# Screening crystals that contain zinc by density

Using rigid-ion Morse in LAMMPS 22 Jul 2025, I calculated the density for one candidate at a time, to find which of 16 crystals that contain zinc reaches 4.07 g/cm³ within 0.10 g/cm³. Below is the mean atomic mass of every candidate, which did not need to be calculated:

| candidate | mean atomic mass (u) |
|---|---|
| Zn4SiSnO8 (I-4) | 38.31 |
| Mg3ZnO4 (P3m1) | 25.29 |
| MgZn3O4 (Pm) | 35.56 |
| ZnSiO3 (Amm2) | 28.29 |
| Mg4ZnO5 (I4/m) | 24.26 |
| Mg3ZnSn2O8 (R-3m) | 35.98 |
| MgZn3O4 (Pc) | 35.56 |
| Ca2ZnO3 (P-6m2) | 32.26 |
| MgZnO2 (P-6m2) | 30.42 |
| Zn2SiSnO6 (P2_1/c) | 37.35 |
| Mg3ZnSi2Sn2O12 (R3) | 31.19 |
| Ca6Ti2ZnCoO12 (R32) | 29.66 |
| Mg5ZnSi2O10 (C2/m) | 22.39 |
| ZnSi2GeO7 (C2) | 27.83 |
| Zn2SiSnO6 (R-3) | 37.35 |
| MgZnAl4O8 (F-43m) | 23.26 |

The search was guided by a trend seen in earlier results for crystals that contain zinc, namely that a higher mean atomic mass mostly comes with a higher density.

The first candidate was Mg4ZnO5, for which the density came out as 4.27 g/cm³.

That is too high, so I took a crystal with a lower mean atomic mass next: MgZnAl4O8, with a mean atomic mass of 23.26 u. It gave 4.13 g/cm³.

This crystal is therefore the one sought, found after two runs.